# The lattice parameter a of Zr3Cu4Pb2 (P-62m) as a function of share of Cu replaced by Au

This brief looks for the share of Cu replaced by Au at which Zr3Cu4Pb2 (P-62m) has a lattice parameter a of 6.6379 Å, to within 0.0100 Å. The calculations use PBEsol and are run with VASP 6.6.1. For reference, the available settings are 0, 25, 50 and 75 %, and no others.

We begin at 25 %, which gives 6.6769 Å.

That lies too high. To see how the value responds, a second run follows at 0 %, giving 6.6411 Å. The search is complete: 0 % gives 6.6411 Å, within the tolerance.